## Uniaxial stress of In2BSb3 (Imm2) as a function of strain along [001] under uniaxial stress

Question: at which strain along [001] under uniaxial stress does the uniaxial stress of In2BSb3 (Imm2) reach 1.5 GPa, within 0.1 GPa? The answer is obtained from PBEsol calculations in VASP 6.6.1. Calculations are available only at -2.4, -1.2, +1.2 and +2.4 %.

An initial calculation at -1.2 % gives -0.7 GPa. The result is too low. The next setting, +1.2 %, was taken on the side indicated by the fact that more stretching needs more tensile stress. It gave 0.7 GPa. By a linear estimate from the two latest runs, the target lies at about +2.6 %. The run is made at +2.4 %, the nearest possible setting, and gives 1.5 GPa. This is within the tolerance of the target, and the search ends.